For AlGaCd3SnO8 (Cm), the task is to find the biaxial strain in the (010) plane at which the density equals 6.198 g/cm³ to within 0.010 g/cm³. The runs below are PBE calculations done in SIESTA 5.4.2. Calculations are available at -2, -1, 0, +1 and +2 % and at no other settings.

The first run, at +2 %, gives 5.985 g/cm³.

We know that stretching a crystal usually lowers its density. With the current value too low, this points to +1 % as the next setting, which gives 6.045 g/cm³.

Following a straight line through the last two points, the target should lie near −1.6 %. So the next run is at −2 %, the closest setting, and gives 6.203 g/cm³.

With this result close enough to 6.198 g/cm³, the search ends after three runs.

The following table shows each of the runs described above, in chronological order.

| strain (%) | density (g/cm³) |
|---|---|
| 2 | 5.985 |
| 1 | 6.045 |
| −2 | 6.203 |